**A crystal with the wanted minimum direct gap among crystals with the cubic perovskite structure**

Which of these 11 crystals with the cubic perovskite structure has a minimum direct gap of 6.110 eV, within 0.300 eV? I calculated the minimum direct gap one candidate at a time with HSE06 in PySCF. The crystal structures were relaxed with PBEsol beforehand.

The mean atomic mass is already known for each candidate:

```
candidate  mean atomic mass (u)
SrHfSe3                  100.60
SnPbO3                    74.78
CaLiF3                    20.80
LaScO3                    46.37
CsSnBr3                   98.27
CaHfO3                    53.31
BaLiF3                    40.25
KCdF3                     41.70
CsCdCl3                   70.33
BaTiO3                    46.64
SrHfS3                    72.46
```

Guide for the choice: in earlier results for crystals with the cubic perovskite structure, those with a higher mean atomic mass mostly have a smaller minimum direct gap.

Starting with CaLiF3, the calculated minimum direct gap is 9.496 eV.

Too high. Going to a higher mean atomic mass, I picked CaHfO3 (53.31 u), which gives 5.940 eV.

This crystal fits the target of 6.110 eV. The search ends here.